Here we search for the biaxial strain in the (100) plane that gives Ni3Ru7 (Amm2) an in-plane stress of −5.16 GPa, within 0.90 GPa, using PBE in VASP. Keep in mind that runs can be done at -1.6, -0.8, +0.8 and +1.6 % and nowhere in between.

A first run at +0.8 % gives 4.24 GPa. So far the result is too high. We know that more stretching needs more tensile stress, so we move to −0.8 % and get −4.70 GPa. This meets the target within the tolerance, and the search ends.